Using MS2 in GPAW, we calculate the band gap of 13 crystals that contain zinc one by one until a value of 1.78 eV, within 0.10 eV, turns up. Before these calculations, the structures were relaxed with r2SCAN.

For each candidate, the mean atomic mass is known in advance:

```
candidate	structure	mean atomic mass (u)
Zn3TeSeS	P3m1	72.46
MgZn2	cubic Laves	51.69
ZnCdC2O6	R-3	29.78
Zn4Se3S	Cm	66.31
ZnGaCuSe3	Cm	72.59
ZnS	NiAs type	48.72
Zn9Cd	Amm2	70.08
CdZnS2	P3m1	60.48
ZnAlAsSe	R3m	61.56
MnZnC2O6	R-3	24.03
ZnAg	CsCl type	86.62
ScZnCuSe3	Cm	68.47
ZnSnO3	R-3	46.42
```

We choose candidates with one rule in mind: in earlier results for crystals that contain zinc, those with a higher mean atomic mass mostly had a smaller band gap.

Candidate one: MnZnC2O6. Result: 2.79 eV.

The value is above the target. A higher mean atomic mass is therefore sought, and ZnSnO3 (46.42 u) is calculated next, giving 1.71 eV.

The value is within the tolerance, so the search ends with this crystal after two runs.